Calculations with PBEsol in Quantum ESPRESSO are used to find at which share of B replaced by Al the density of BP (zinc blende) comes to 2.47 g/cm³, within 0.03 g/cm³. The choice of setting is limited to 0, 25, 50, 75 and 100 %.

The search begins at 25 %, which gives 2.78 g/cm³.

The value is above the target. To find the direction, we run at 75 % and get 2.49 g/cm³.

This value is within the tolerance of the target. The search took two runs in total.